# Which of the crystals of three elements has the basal-plane product of resistivity and mean free path we are after

To find which of 11 crystals of three elements reaches a basal-plane product of resistivity and mean free path of 24.898 ×10⁻¹⁶ Ω m² (within 0.600 ×10⁻¹⁶ Ω m²), I calculated candidates one after the other using PBE in VASP.

From calculations done before, the volume per atom of each candidate is as follows:

```
candidate  structure  volume per atom (Å³)
TiAlP2         P-4m2                21.546
Fe2CoNi2      I4/mmm                11.391
Co2NiRu        P-6m2                11.762
NiRu2Mo        P-6m2                13.726
BaRu2As2      I4/mmm                21.705
ZrTaC2        P4/mmm                12.034
TiAl2Co          R3m                14.928
Al4CuIr         I422                15.411
CaPd2Si2      I4/mmm                17.706
NiCu2Ag       P4/mmm                13.119
Co2NiCu       I4/mmm                11.166
```

Earlier results for crystals of three elements show that those with a larger volume per atom mostly have a larger basal-plane product of resistivity and mean free path as well, so I used that to guide the choice. Starting with NiRu2Mo, I got a basal-plane product of resistivity and mean free path of 5.557 ×10⁻¹⁶ Ω m². With the result too low, BaRu2As2 came next because of its larger volume per atom (21.705 Å³). It gave 24.658 ×10⁻¹⁶ Ω m². Since this is within the tolerance, this crystal is the answer, found after two runs.